**Setting the volume per atom of CoNi2Pd (C2/m) through the strain along [100] under uniaxial stress**

The question here is at which strain along [100] under uniaxial stress the volume per atom of CoNi2Pd (C2/m) reaches 12.216 Å³, within 0.008 Å³. I answered it with PBE calculations in the unnamed plane-wave code. Keep in mind that we can run it at -1, 0, +1 and +2 %, and at no other setting.

At −1 %, the first calculation gave 12.114 Å³.

The value so far is too low. Since stretching a crystal usually gives it more volume, the next setting belongs on the side that corrects this, so I tried +1 %, which gives 12.219 Å³.

This result is close enough to 12.216 Å³, so no further runs are needed. The search took two runs in total.